# Tuning the maximum atomic spin moment of Fe2TeS6 (P4_2/mnm) through the pressure

The question here is which pressure brings the maximum atomic spin moment of Fe2TeS6 (P4_2/mnm) to 1.27 μB within 0.05 μB. It is answered with rSCAN calculations in VASP 6.6.1. Before these calculations, the structures were relaxed with a different method, r2SCAN. The choice is limited to 0, 5, 10, 15 and 20 GPa, because runs were possible only at these settings.

Starting at 0 GPa gives a value of 2.75 μB.

With the first run at the limit of the range and its value too high, only the settings on the far side were left to try. 10 GPa came next and gave 1.59 μB.

A linear estimate based on the last two runs points to about 12.8 GPa. We therefore run at 15 GPa, the closest available setting, and obtain 1.38 μB.

The value approached the target but did not reach it, so 20 GPa is tried next and gives 1.25 μB.

This is within the tolerance, so the search ended after four runs.

An interpolation between the runs gives about 19.23 GPa as the setting for exactly 1.27 μB.